Matching a wanted band gap within crystals that contain cadmium

The task: find, among 11 crystals that contain cadmium, a crystal whose band gap is 0.462 eV within 0.090 eV. We run r2SCAN in VASP 6.6.1, one candidate at a time. We used structures already relaxed with PBEsol and did not relax them again.

For all candidates the mean atomic mass is known in advance:

```
candidate     structure  mean atomic mass (u)
ZnCdO2           Pmn2_1                 52.45
CdAl2O4            Cmcm                 32.91
Cd2HgTe3          I-4m2                134.70
CdPbSe2            R-3m                119.39
CdPt7             Fm-3m                184.75
In2Cd4AgIr          R3m                122.42
Cd2Hg2TeSe2S         Pm                117.95
MgZnCd2Se4           Pm                 78.80
Be3Cd3SeS5         P3m1                 50.29
Y2CdSe4          spinel                 86.59
MnAlCd2         Heusler                 76.69
```

We can use what is known for crystals that contain cadmium. In earlier results, those with a higher mean atomic mass mostly had a smaller band gap, so that is how we pick.

Starting with MnAlCd2, we get 0.000 eV.

That is too low, so the next pick has a lower mean atomic mass: ZnCdO2, at 52.45 u. It gives 0.504 eV.

This is the crystal we were after, found after two runs.